The aim is to find the strain along [001] under uniaxial stress at which the maximum atomic spin moment of FeRh2S4 (C2/m) reaches 1.089 μB, within 0.007 μB. This is determined by calculations with PBEsol in the unnamed plane-wave code. Calculations can be carried out only at the following settings: -1, 0, +1 and +2 %.

Starting at 0 %, the calculation gives 1.033 μB. With the value too low and the trend unknown, the next run is placed at +2 %, giving 1.108 μB.

The target is enclosed by the runs at 0 % and +2 %. The setting +1 % lies between them and gives 1.071 μB. For +1 % the result was 1.071 μB, the closest obtained to the target of 1.089 μB. It nevertheless lies outside the tolerance, as does the result for the other neighbouring setting, and no setting between +1 % and +2 % is available. Linear interpolation between them gives about +1.5 %.